To find a crystal among 9 crystals of space group R3 with a transverse speed of sound of 3.368 km/s (within 0.070 km/s), I calculated candidates one at a time using SevenNet-0+D3(BJ) in SevenNet. For all candidates, the mean atomic mass is known beforehand:

<table>
<tr><th>candidate</th><th>mean atomic mass (u)</th></tr>
<tr><td>Al3InO6</td><td>29.2</td></tr>
<tr><td>AlGaIn2O6</td><td>42.2</td></tr>
<tr><td>In3BiO6</td><td>64.9</td></tr>
<tr><td>AlInO3</td><td>38.0</td></tr>
<tr><td>Sr2CaGa3Ge3H3</td><td>53.8</td></tr>
<tr><td>AlIn3O6</td><td>46.7</td></tr>
<tr><td>ZnCdSiGeO6</td><td>37.4</td></tr>
<tr><td>Mg2HfGeO6</td><td>39.6</td></tr>
<tr><td>Mg2SiSnO6</td><td>29.1</td></tr>
</table>

The choice is guided by a trend seen in earlier results for crystals of space group R3: a higher mean atomic mass mostly goes with a lower transverse speed of sound.

A first run on Mg2SiSnO6 yields 4.188 km/s. That is too high, so a crystal with a higher mean atomic mass comes next: AlGaIn2O6, whose mean atomic mass is 42.2 u. It gives 3.360 km/s. It falls within the tolerance, so the crystal has been found.